Screening crystals that contain zirconium for a target formation energy

PBE calculations in CP2K, one candidate at a time, are used to find which of 9 crystals that contain zirconium reaches a formation energy of -0.78 eV/atom within 0.09 eV/atom. The table gives the known mean atomic mass of every candidate.

\begin{tabular}{lrr}
\hline
candidate & structure & mean atomic mass (u) \\
\hline
ZrTi2PbO6 & R32 & 49 \\
ZrHfSe2S2 & C2 & 82 \\
Zr4AlIn & P-6m2 & 84 \\
ZrHf2SiO8 & Pmm2 & 50 \\
Zr2TiPb3O9 & P3m1 & 66 \\
ZrTa5C6 & P-3m1 & 89 \\
Zr2Mo2Si3Ge & Pm & 66 \\
ZrMo2N3 & P-3m1 & 54 \\
ZrTaSi2 & Pmmm & 82 \\
\hline
\end{tabular}

The choice is guided by earlier results for crystals that contain zirconium: those with a higher mean atomic mass mostly have a higher formation energy. First, ZrTi2PbO6 is calculated: -2.47 eV/atom. The result falls short of the target. Next is Zr2TiPb3O9, with a higher mean atomic mass of 66 u, which yields -2.41 eV/atom. Too low. A higher mean atomic mass is needed, so ZrTa5C6 (mean atomic mass 89 u) is calculated, giving -0.78 eV/atom. This crystal is the one sought, and the search ends.